## Finding the pressure for a target mean nearest-neighbour distance in NaLaZr2O6 (P4/mmm)

This search concerns NaLaZr2O6 (P4/mmm) and its mean nearest-neighbour distance. The target is 2.221 Å, with a tolerance of 0.003 Å. The setting to vary is the pressure, and the runs use MACE-MPA-0 in MACE. Calculations are available only at 0, 4, 8, 12 and 16 GPa.

The search starts at 0 GPa. The result is 2.239 Å.

At this point the value is too high. The relevant fact is that pressure usually brings the atoms closer together. This points to 4 GPa as the next setting. The run gives 2.222 Å.

This value is close enough to 2.221 Å. The search ends after two runs.